### Matching a desired density within crystals of four elements

The aim is to find, among 12 crystals of four elements, a crystal whose density is 8.87 g/cm³ within 0.10 g/cm³. Each candidate is calculated in turn with PET-MAD-S 1.6 in UPET. For all candidates, the mean atomic mass is known in advance, as listed below.

| candidate | structure | mean atomic mass (u) |
|---|---|---|
| CsKTeCl6 | F-43m | 56.9 |
| CaAl4PbTe8 | P422 | 98.3 |
| LiTaAlP3 | Ama2 | 51.3 |
| Pt2Te2SeS | Pm | 126.1 |
| K2ZrWS6 | P4/mmm | 54.6 |
| CsY2CuS4 | Cmcm | 62.8 |
| BaLaAl2Ge2 | Pmm2 | 79.2 |
| Zn2Sn2Te3Se | Cm | 103.7 |
| NbSi2Ge2C | P3m1 | 51.1 |
| Zr2Nb2Si3Ge | Pm | 65.6 |
| BaLiTeF | P4/nmm | 72.7 |
| Ge4As2IBr | Cm | 80.9 |

We rely on a trend found in earlier results for crystals of four elements. A higher mean atomic mass there mostly comes with a higher density. This trend informs which candidate to try.

For Zr2Nb2Si3Ge, the first candidate, the density is 6.55 g/cm³. The value lies below the target. The next choice is Zn2Sn2Te3Se, with a higher mean atomic mass of 103.7 u. It gives 6.19 g/cm³. Contrary to the expected trend, Zn2Sn2Te3Se lies further from the target. The mean atomic mass alone does not decide the outcome. Since the value is too low, Pt2Te2SeS is taken next for its higher mean atomic mass of 126.1 u. The result is 8.92 g/cm³. The crystal therefore meets the target. No further candidates were examined.